To find a crystal with an effective hole mass of 0.73 mₑ (tolerance 0.09 mₑ) among 10 crystals of space group C2/m, we calculated candidates individually with PBEsol in VASP 6.6.1. For each candidate, the table below lists the band gap from earlier calculations.

```
candidate    band gap (eV)
Nb2Mn2O7              0.99
Ba4Cu2P3Cl3           0.30
BaBi2Cl8              2.67
NaCrO2                1.44
Cu7AgO4               0.52
Ca2TiPtO6             1.14
Ba2GeSnF12            5.24
Sc5B2N7               0.61
MoPb2O5               2.65
Y6AlGaN8              0.43
```

In earlier results for crystals of space group C2/m, those with a larger band gap were mostly found to have a larger effective hole mass, and the candidates were selected accordingly. With BaBi2Cl8 as the first candidate, the effective hole mass is 1.20 mₑ. Being too high, the value calls for a smaller band gap. For NaCrO2, with 1.44 eV, the result is 2.31 mₑ. Moving away from the target, the result of NaCrO2 shows that the band gap is not the only relevant factor. We continued with further candidates. With the value above the target, we turned to Ba4Cu2P3Cl3, whose band gap is smaller at 0.30 eV, giving 0.78 mₑ. This crystal is therefore the one sought, and the search ended after three runs.